### Density of FeRuBi2O6 (C2/m) as a function of pressure

The question is which pressure brings the density of FeRuBi2O6 (C2/m) to 8.81 g/cm³, within 0.02 g/cm³. It is answered with r2SCAN in VASP. The data set covers 0, 1.5, 3 and 4.5 GPa and no other settings.

We start at 0 GPa. This gives 8.77 g/cm³. Because pressure raises the density, a value that is too low calls for a move to 1.5 GPa. The run with 1.5 GPa gives 8.87 g/cm³. The search ends without a match. The target, 8.81 g/cm³, falls between the results for 0 GPa and 1.5 GPa. These are neighbouring settings, but neither is close enough. 0 GPa comes closest, at 8.77 g/cm³. Linear interpolation puts the target near 0.6 GPa.